## Finding the biaxial strain in the (0001) plane that gives ZrHf2S6 (R-3) a target minimum direct gap

I look for the biaxial strain in the (0001) plane at which the minimum direct gap of ZrHf2S6 (R-3) comes to 2.500 eV, within 0.010 eV, using HSE06@PBE in GPAW. The crystal structures had been relaxed with PBE+D3(BJ) before these calculations. The available settings are -1, 0, +1 and +2 %, and I have no runs between them.

I start at 0 %, which gives 2.443 eV.

The value is too low. With only one run the direction is unknown, so I try -1 % next, which gives 2.376 eV.

From a straight line through the last two points, the target should lie at about +0.9 %. The closest setting I can use is +1 %, and it gives 2.504 eV.

That is close enough to the target of 2.500 eV, and the search ends here.